The task is to pick, from 12 crystals with the half-Heusler structure, the one whose minimum direct gap is 1.17 eV within 0.05 eV. We work through the candidates one by one, using WC in GPAW.

The following table collects the formation energy of each candidate from earlier calculations.

| candidate | formation energy (eV/atom) |
|---|---|
| ZrCoP | −1.0700 |
| ZrCoSb | −0.8350 |
| ScPdAs | −1.0683 |
| TiInAu | −0.3402 |
| NbRhGe | −0.5941 |
| HfInAu | −0.4646 |
| ScPdSb | −1.0812 |
| LiZnN | −0.3101 |
| NbRhSn | −0.5183 |
| NbRhSi | −0.6618 |
| HfNiGe | −0.7964 |
| ZrInAu | −0.5579 |

For crystals with the half-Heusler structure, earlier results suggest that a higher formation energy usually goes with a smaller minimum direct gap. This helps us decide which candidate to try. Our first calculation is for ScPdAs, with a result of 0.62 eV. Since the value falls short, we look for a lower formation energy. ScPdSb has −1.0812 eV/atom, and its result is 1.17 eV. This lies within the tolerance, so the search ends with this crystal.